## Finding the biaxial strain in its plane that gives WMoS4 (single layer) a target band gap

This section finds the biaxial strain in its plane that gives WMoS4 (single layer) a band gap of 1.402 eV. The tolerance is 0.020 eV. PBEsol calculations in VASP are used. The available settings are 0, +0.75, +1.5 and +2.25 %. No other settings can be run.

At +0.75 %, the first run gives 1.747 eV. The value is too high, and the direction is not yet known. A run at +2.25 % gives 1.400 eV. This value is within the tolerance of the target. The search took two runs in total.